Biaxial strain in the (001) plane and the strain normal to the plane of LiGa2Ir (Heusler)

At which biaxial strain in the (001) plane does LiGa2Ir (Heusler) reach a strain normal to the plane of 4.54 %, to within 0.60 %? This is settled by PBEsol calculations run in GPAW 26.7.0. Available settings for the runs: -3, -1.5, +1.5 and +3 %, and no others.

A first run is made at +1.5 % and gives -2.40 %.

Because a crystal that is stretched in a plane usually gets thinner across it, a value that is too low means stepping toward -1.5 %. Result: 2.66 %.

A straight line through the last two runs reaches the target near -2.6 %. The nearest available setting is -3 %, which gives 5.58 %.

Search ends without a match. The target of 4.54 % lies between the results for -3 % and -1.5 %, which are neighbouring settings, but neither is within tolerance. Closest is -3 % at 5.58 %. A straight line between the two results reaches the target at about -2.5 %.